Which of the crystals with the cubic perovskite structure that contain oxygen has the wanted lattice parameter a

Which of 10 crystals with the cubic perovskite structure that contain oxygen has a lattice parameter a of 4.06 Å, within 0.01 Å? The lattice parameter a is calculated for one candidate at a time with LDA in VASP 6.6.1.

For every candidate, the mean atomic mass is known in advance:

\begin{tabular}{lr}
\hline
candidate & mean atomic mass (u) \\
\hline
YAlO3 & 32.78 \\
BiFeO3 & 62.56 \\
BaTiO3 & 46.64 \\
SrTiO3 & 36.70 \\
MgNbO3 & 33.04 \\
GeSnO3 & 47.87 \\
CaTiO3 & 27.19 \\
SrHfO3 & 62.82 \\
HfPbO3 & 86.74 \\
BaMnO3 & 48.05 \\
\hline
\end{tabular}

Within crystals with the cubic perovskite structure that contain oxygen, earlier results link a higher mean atomic mass to a larger lattice parameter a in most cases. This points the search to the next candidate.

The first candidate is MgNbO3, with a lattice parameter a of 3.97 Å. Since the value falls short of the target, BaTiO3 follows, with a higher mean atomic mass of 46.64 u. It yields 3.94 Å. The result for BaTiO3 moved away from the target, against the rule of thumb. So the mean atomic mass is not all that counts, and the search continues. To raise the result, we choose SrHfO3, whose mean atomic mass of 62.82 u is higher. The calculation gives 4.06 Å. This crystal is therefore the one sought, and the search ends after three runs.